The band gap of crystals that contain oxygen: a targeted search

Which of 12 crystals that contain oxygen has a band gap of 1.2 eV, within 0.1 eV? The candidates are calculated one by one with LDA in SIESTA 5.4.2.

The following table lists the formation energy of the candidates, taken from earlier calculations.

\begin{tabular}{lrr}
\hline
candidate & structure & formation energy (eV/atom) \\
\hline
CaSnO3 & P4mm & -2.42 \\
Sc2InBiO6 & Cm & -2.81 \\
WO3 & Pbca & -2.54 \\
Zn4GaCuO6 & P2/m & -1.59 \\
Sb2PIO & P4/nmm & -0.65 \\
Li4Cr3NiO8 & R-3m & -2.19 \\
Al4SiSnO10 & Amm2 & -3.01 \\
CoRhSb2O6 & P4mm & -1.17 \\
Ag4WO4 & I4/mmm & -0.87 \\
YAgO2 & P6\_3/mmc & -2.59 \\
Sr2InPO6 & Fm-3m & -2.74 \\
ZrSiO4 & F-43m & -3.22 \\
\hline
\end{tabular}

Among crystals that contain oxygen, a higher formation energy has mostly gone with a smaller band gap in earlier results, and the search makes use of this.

Starting with CoRhSb2O6, the calculation gives a band gap of 0.0 eV. The result lies below the target. Moving to a lower formation energy, the next candidate is Zn4GaCuO6, at -1.59 eV/atom, and it gives 0.0 eV. With the value too low, Li4Cr3NiO8 is chosen next for its lower formation energy of -2.19 eV/atom. Its result is 0.0 eV. Since the value is too low, a candidate with a lower formation energy follows, namely Sc2InBiO6 with -2.81 eV/atom. The calculation gives 2.1 eV. A straight line through the last two results puts the target at a formation energy of about -2.54 eV/atom. Of the remaining candidates, WO3 comes nearest (-2.54 eV/atom), and it gives 1.2 eV. This crystal is the one looked for, and no further candidates need to be examined.